Calculations with PBE in CP2K, one candidate at a time, should find which of 10 films that contain zinc has an ionisation energy of 6.055 eV within 0.050 eV. The crystal structures come from an earlier relaxation with PBEsol. Earlier calculations give the band gap of each candidate, as the following table lists.

| candidate | crystal structure | film | band gap (eV) |
|---|---|---|---|
| Mg5ZnO6(100) | C2/m | 6.3 Å | 3.1 |
| ZnHgS2(11-20) | P3m1 | 7.9 Å | 1.6 |
| K2ZnCdBi2(11-20) | P-6m2 | 4.8 Å | 1.0 |
| Zn2Te3O8(001) | C2/c | 5.8 Å | 3.3 |
| Zn2TeS(11-20) | R3m | 8.1 Å | 1.9 |
| Zn2GeO4(110) | I-42d | 7.6 Å | 2.3 |
| ZnCdHgS3(11-20) | P3m1 | 4.0 Å | 2.0 |
| Zn2SeS(11-20) | P3m1 | 5.8 Å | 2.6 |
| Mg4ZnO5(110) | C2/m | 5.6 Å | 1.3 |
| ZnCdAsI(11-20) | R3m | 6.6 Å | 1.7 |

Earlier results for films that contain zinc show that those with a larger band gap mostly have a higher ionisation energy, and this guides the choice of the next candidate. For Mg4ZnO5(110), the first candidate, the calculated ionisation energy is 4.684 eV. A larger band gap should raise the value, so we try Zn2SeS(11-20) (2.6 eV) and find 6.031 eV. The crystal thus fulfils the condition, and the search ends after two runs.